The question here is which of 9 crystals of the CdI2 type has a mean nearest-neighbour distance of 2.7154 Å, within 0.0100 Å. The mean nearest-neighbour distance is calculated with optB86b-vdW in VASP 6.6.1, one candidate at a time.

For every candidate the mean atomic mass is already available, as shown in the following table.

\begin{tabular}{lr}
\hline
candidate & mean atomic mass (u) \\
\hline
GeSe2 & 76.9 \\
Nb2C & 65.9 \\
NbTe2 & 116.0 \\
HfS2 & 80.9 \\
SnS2 & 60.9 \\
PtTe2 & 150.1 \\
HfSe2 & 112.1 \\
PtS2 & 86.4 \\
ZrSe2 & 83.1 \\
\hline
\end{tabular}

What helps here is that, for crystals of the CdI2 type, earlier results show a higher mean atomic mass mostly going with a larger mean nearest-neighbour distance. I picked candidates on that basis.

The first calculation, for ZrSe2, gave 2.6958 Å. Too low, so the search moved to a higher mean atomic mass. The next candidate, PtS2 with 86.4 u, gave 2.4031 Å. Against the rule of thumb, PtS2 took the result further from the target. So the mean atomic mass is only part of the picture, and the search continues. Since the result is below the target, I moved to a higher mean atomic mass and took PtTe2 (150.1 u), which gave 2.7196 Å. That matches the target of 2.7154 Å within the tolerance, so this is the crystal I was looking for. It took three runs to find it.